## Which of the crystals that contain nitrogen has the wanted band gap

Let us find, among 12 crystals that contain nitrogen, one whose band gap is 0.54 eV within 0.10 eV. We calculate the candidates one by one with LDA in CP2K. The atomic positions and cell shapes were taken from a relaxation with r2SCAN+rVV10. The candidates and their known mean atomic mass are as follows.

| candidate | mean atomic mass (u) |
|---|---|
| InB2PN2 (Amm2) | 33 |
| Ga3B3AsN5 (P3m1) | 32 |
| GaBN2 (P-62m) | 27 |
| GaBN2 (P-6m2) | 27 |
| AlB2PN2 (Amm2) | 18 |
| B2PN (C2/m) | 17 |
| H2C9S2I2N2 (P-1) | 27 |
| ScB2N3 (Cmcm) | 18 |
| AlBN2 (P-62m) | 16 |
| InBN2 (C2/m) | 38 |
| ScBN2 (P-62m) | 21 |
| AlBN2 (C2/m) | 16 |

To choose the next candidate, we use a trend from earlier results for crystals that contain nitrogen: where the mean atomic mass is higher, the band gap is mostly smaller. Our first calculation is for GaBN2 (P-6m2), and it gives a band gap of 0.00 eV. This is too low, so a crystal with a lower mean atomic mass is chosen next: ScBN2, with a mean atomic mass of 21 u. It gives 0.00 eV. Since the result is too low, B2PN comes next. Its mean atomic mass of 17 u is lower. The calculation gives 0.51 eV. That matches the target of 0.54 eV, so the search ends with this crystal.